Picking one of the crystals that contain gallium by its minimum direct gap

The goal is a minimum direct gap of 2.79 eV, within 0.09 eV, among 13 crystals that contain gallium. The candidates are calculated one by one with revPBE in Quantum ESPRESSO. The geometries were taken from an earlier relaxation with PBE.

For guidance, the table below gives the known mean atomic mass of each candidate.

| candidate | mean atomic mass (u) |
|---|---|
| Al3GaB2N6 (P3m1) | 21.4 |
| LuGa3O6 (Cm) | 48.0 |
| Zn2Ga2O5 (P6_3/mmc) | 38.9 |
| ScGa3O6 (Cm) | 35.0 |
| AlGaIn2O6 (R3) | 42.2 |
| Ga3InO6 (Cm) | 42.0 |
| AlGa3O6 (Cm) | 33.2 |
| AlGaIn2N4 (Pm) | 47.8 |
| Al3GaIn2N6 (P3m1) | 38.7 |
| AlGa2InO6 (Cm) | 37.7 |
| Sc4GaIn2N7 (Imm2) | 41.2 |
| Ga6As5P (Cm) | 68.7 |
| Ga3As2P (P3m1) | 65.0 |

For crystals that contain gallium, earlier results suggest that the mean atomic mass and the minimum direct gap mostly move in opposite directions, so those with a higher mean atomic mass tend to have a smaller minimum direct gap. This guides the choice.

1. Starting with AlGaIn2O6, the minimum direct gap is 2.08 eV.
2. Because the result is too low, we choose AlGa3O6 next, whose mean atomic mass of 33.2 u is lower. Its value is 2.75 eV.

That matches the target of 2.79 eV closely enough, and this crystal is the one the search was after.